## Matching a target bulk modulus within a set of crystals that contain oxygen

Using r2SCAN in VASP 6.6.1, we look for a crystal with a bulk modulus of 171 GPa, within 6 GPa, among 9 crystals that contain oxygen. The candidates are calculated one by one.

For each candidate, the volume per atom is known from earlier calculations, as shown in the table.

| candidate | volume per atom (Å³) |
|---|---|
| BaMoO3 (cubic perovskite) | 13.2 |
| Ba2ZrTiO6 (P4/mmm) | 13.8 |
| GaBiSO6 (P312) | 11.3 |
| CaNb2O6 (Fm-3m) | 13.9 |
| NbCuO3 (C2/m) | 13.7 |
| CsClO3 (R3m) | 19.4 |
| TiO (rock salt) | 9.7 |
| KTaO3 (Cmmm) | 13.4 |
| PtSnO4 (P2/m) | 11.6 |

We pick candidates with one trend in mind. In earlier results for crystals that contain oxygen, a larger volume per atom mostly came with a lower bulk modulus.

The first candidate is PtSnO4, and its bulk modulus comes out as 209 GPa. We need a lower result, which points to a larger volume per atom. BaMoO3, with 13.2 Å³, gives 194 GPa. The result is above the target. We therefore pick a crystal with a larger volume per atom, Ba2ZrTiO6 (13.8 Å³), and get 173 GPa. This lies within the tolerance of the target, so we have found our crystal.